Target band gap of BiSbI6 (single layer): search over share of I replaced by Br

Sought: the share of I replaced by Br at which BiSbI6 (single layer) has a band gap of 3.262 eV, within 0.020 eV. Calculated with HSE06 in VASP. All calculations used structures relaxed earlier with PBE. No settings other than 0, 16.7, 66.7, 83.3 and 100 % are available for runs.

A first run at 83.3 % yields 3.170 eV. This is too low, and one run does not show which way to go. A second run at 66.7 % gives 3.106 eV. Moving the other way, to 100 %, gives 3.264 eV. This meets the target within the tolerance. The search ends after three runs.